This section looks for the share of As replaced by Sb that gives InAs (zinc blende) a lattice parameter a of 6.3853 Å, allowing a tolerance of 0.0200 Å. The calculations were carried out with PBE in CP2K 2026.2. The calculations were limited to the settings 0, 25, 50, 75 and 100 %. Any answer therefore refers to one of these values rather than to a point in between.

A first run was made at 100 %, and the result is 6.6562 Å.

The first run used the setting at one end of the available range, and the value it gave was too high. This meant that only the settings on one side of it were left to try, so the next run used 75 %, which gave 6.5457 Å.

A linear estimate based on the last two runs gives about 39 %. The nearest available setting is 50 %, and there the result is 6.4360 Å.

The value moved towards the target without reaching it, so 0 % was tried next and gives 6.2114 Å.

The target is bracketed by the runs at 0 % and 50 %, and the run at 25 %, in between, gives 6.3251 Å.

Although 6.3853 Å falls between the results for the adjacent settings 25 % and 50 %, neither result is within the tolerance, so no suitable setting was found. The best available is 50 %, which gives 6.4360 Å. A linear estimate between the two places the target at about 39 %.

For reference, every run is summarised in the following table in the order it was performed.

| share replaced (%) | a (Å) |
|---|---|
| 100 | 6.6562 |
| 75 | 6.5457 |
| 50 | 6.4360 |
| 0 | 6.2114 |
| 25 | 6.3251 |